For Ti3VO8 (Cm), which biaxial strain in the (001) plane brings the mean nearest-neighbour distance to 1.930 Å, within 0.002 Å? Each trial is a MACE-MPA-0 calculation in MACE. The available settings are -1, -0.5, 0, +0.5 and +1 %. There are no runs at any other setting.

We start at 0 %. That gives 1.923 Å. +1 % next, since the result is too low and a single run shows no direction. It gives 1.913 Å. Draw a straight line through the last two points: it hits the target near -0.70 %. We take -0.5 %, the closest setting, and get 1.934 Å. The results for -0.5 % and 0 %, two neighbouring settings, lie on either side of 1.930 Å. Neither is within the tolerance. Closest is -0.5 %, at 1.934 Å. Joining the two results with a straight line, the target is reached at about -0.32 %.